## Search over biaxial strain in the (001) plane for the target strain normal to the plane of GaAlAs2 (P-4m2)

The task is to determine the biaxial strain in the (001) plane that brings the strain normal to the plane of GaAlAs2 (P-4m2) to 1.69 % within 0.20 %. All runs use PBE in VASP. The set of permitted settings is -2, -1, +1 and +2 %. Runs outside this set are not possible.

Run 1 at +1 %: -0.91 %.

Value so far: too low. Known behaviour: a crystal that is stretched in a plane usually gets thinner across it. Next setting: -2 %, result 1.78 %.

The target of 1.69 % is met within tolerance, and the search stops here.